Among 10 antimony-doped crystals, I searched for one whose substitution energy equals 1.6 eV to within 0.2 eV, using PBE calculations in VASP, one candidate at a time. From earlier calculations, I have the following values of change in volume per atom for the candidates.

```
candidate  crystal structure                      defect  change in volume (%)
GaInAsP                   Pm  Sb-doped, cell of 24 atoms                  2.07
Si5GeN8                  I-4  Sb-doped, cell of 28 atoms                  5.06
FeS2                    Pnnm  Sb-doped, cell of 24 atoms                  3.76
Sn2TeS3                 Ima2  Sb-doped, cell of 24 atoms                  0.05
Nb8N5                   Cmmm  Sb-doped, cell of 26 atoms                  2.46
V6OsGe                  Pm-3  Sb-doped, cell of 32 atoms                  1.42
CuAsS                   Pnma  Sb-doped, cell of 24 atoms                  1.91
Co4SiGe3                  R3  Sb-doped, cell of 32 atoms                  2.75
MgAlGaO4                Imma  Sb-doped, cell of 28 atoms                  5.18
Mg2Ge           antifluorite  Sb-doped, cell of 24 atoms                  2.44
```

To choose among the candidates, I relied on earlier results for antimony-doped crystals: in these, the substitution energy is mostly higher where the change in volume per atom is larger.

Starting with Sb-doped Mg2Ge, I obtain 0.1 eV. Because this is too low, I picked Sb-doped FeS2 next, with a larger change in volume per atom (3.76 %). The calculation yields 1.7 eV. That is within the tolerance of the target, and I stopped the search at this crystal.